The task is to find the biaxial strain in the (010) plane that brings the mean nearest-neighbour distance of Ti3NbO8 (P2/m) to 1.9645 Å within 0.0005 Å. I use PBEsol in CP2K for each run. The settings available to me are -1, -0.5, 0, +0.5 and +1 %, and nothing in between.

A first run at 0 % yields 1.9678 Å. −0.5 % is the next setting I try, because the value is too high and stretching a crystal usually moves its atoms apart. It yields 1.9643 Å. This satisfies the tolerance, so no further run is needed.